Finding the share of Sb replaced by Bi that gives B4SbAsP2 (Pmm2) the wanted lattice parameter a

The task here is to find the share of Sb replaced by Bi at which B4SbAsP2 (Pmm2) has a lattice parameter a of 3.3798 Å, allowing 0.0020 Å either way. The calculations use PBEsol in VASP 6.6.1. I can only run the calculation at the following settings: 0, 33.3, 66.7 and 100 %.

I begin at 33.3 %, which gives 3.3665 Å. Since the result lies below the target and one run says nothing about the direction, I add a run at 66.7 %, which gives 3.3749 Å. A linear estimate based on the last two runs gives about 86 %. Since 100 % is the nearest setting available, I run it and find 3.3826 Å. Neither 66.7 % nor 100 % gives a result within the tolerance, although the target of 3.3798 Å lies between them and no setting is available in between. The closest is 100 % with 3.3826 Å. Interpolating linearly, I estimate that the target is reached at about 88 %.